For Sr2ZrRuO6 (I4/m), we want to find the biaxial strain in the (001) plane at which the mean nearest-neighbour distance comes to 2.1613 Å, within 0.0010 Å. We answer this with calculations using MACE-MPA-0 in MACE. Only the following settings are open to us for calculations: 0, +1.5, +3 and +4.5 %. Any answer must come from one of these.

As a starting point we choose 0 %, and the calculation gives 2.1466 Å. Let us use what we know from physics. The current value is too low, and stretching a crystal usually moves its atoms apart. That points us toward +3 %, and the calculation gives 2.1607 Å. We have reached 2.1613 Å within the tolerance, and the search ends here.